This page records a search for the biaxial strain in the (001) plane that brings the volume per atom of CoNi5Ir2Si8 (Pm) to 12.972 Å³ (tolerance 0.040 Å³), using PET-OMat-S as implemented in UPET. The setting may take the values 0, +1.5, +3 and +4.5 % and no others.

At 0 %, the initial calculation yields 12.753 Å³. So far the value is too low. It is known that stretching a crystal usually gives it more volume. The search therefore continues with +1.5 %, and the result is 12.989 Å³. As this lies within the tolerance around the target value, 12.972 Å³, the search stops here after two runs.